At which pressure does the lattice parameter a of WCS (C2/m) reach 8.299 Å, to within 0.003 Å? Calculations with r2SCAN in GPAW can answer that. The calculations can only be run at a fixed set of settings: 0, 2.5, 5, 7.5 and 10 GPa.

To begin with, a calculation at 5 GPa yields 8.287 Å.

It is well established that pressure usually shortens the lattice parameters. Given that the current value is too low, 2.5 GPa is the natural next choice, and it yields 8.301 Å.

That is within the tolerance, so the search ends after two runs.